Tuning the effective electron mass of Mg4Ta2O9 (P-3c1) by biaxial strain in the (11-20) plane

At which biaxial strain in the (11-20) plane does the effective electron mass of Mg4Ta2O9 (P-3c1) reach 0.99 mₑ, within 0.01 mₑ? Calculations with PBEsol in VASP 6.6.1 answer this. Runs are possible only at the following settings: -2, -1, 0, +1 and +2 %.

A first run at 0 % yields 1.11 mₑ.

The result lies above the target, and a single run gives no direction. The run at -2 % gives 0.99 mₑ. Result at -2 %: 0.99 mₑ. This meets the target of 0.99 mₑ.